The question was at which biaxial strain in the (0001) plane the volume per atom of TiSiC2 (P3m1) reached 11.942 Å³, within 0.020 Å³. It was answered with PBE calculations in GPAW 26.7.0. Runs were available for -2.4, -1.2, 0, +1.2 and +2.4 %, and only for these.

A first run was made at +2.4 %. It gave 12.025 Å³. It is known that stretching a crystal usually gives it more volume. With the value too high, 0 % was chosen next and gave 11.822 Å³.

A linear estimate from the last two runs put the target at about +1.4 %. The run was made at +1.2 %, the closest setting available, and gave 11.932 Å³. Since this met the target within the tolerance, the search was complete after three runs.